## Maximum zone-centre phonon frequency without LO shift of ZrTi7N4 (Amm2) as a function of strain along [001] under uniaxial stress

The question is: what strain along [001] under uniaxial stress brings the maximum zone-centre phonon frequency without LO shift of ZrTi7N4 (Amm2) to 680.4 cm⁻¹, to within 4.0 cm⁻¹? The calculations use PET-MAD-S 1.6 in UPET 0.3.1. Runs can be done at -3, -2, -1 and 0 %, and at no other setting.

The first run, at 0 %, gives 633.7 cm⁻¹. The result of the first run, made at the edge of the range of settings, was below the target. This leaves settings on one side only. Of these, −2 % is run next, with the result 677.7 cm⁻¹. This result is within the tolerance, and the search ends after two runs.